### Which pressure gives Ru (hcp) the wanted volume per atom

Runs with GFN1-xTB in tblite determine at which pressure the volume per atom of Ru (hcp) equals 13.487 Å³, within 0.030 Å³. For this question, the workflow performs runs at 0, 2.5, 5, 7.5 and 10 GPa and at no intermediate setting.

We start at 0 GPa and obtain 14.060 Å³.

The value so far is too high. Since pressure lowers the volume per atom, the search moves to 2.5 GPa, which gives 13.901 Å³.

A straight line through the two latest results meets the target near 9.0 GPa, so the next run uses 10 GPa and returns 13.492 Å³.

The result matches the target of 13.487 Å³ within the tolerance, and the search stops after three runs.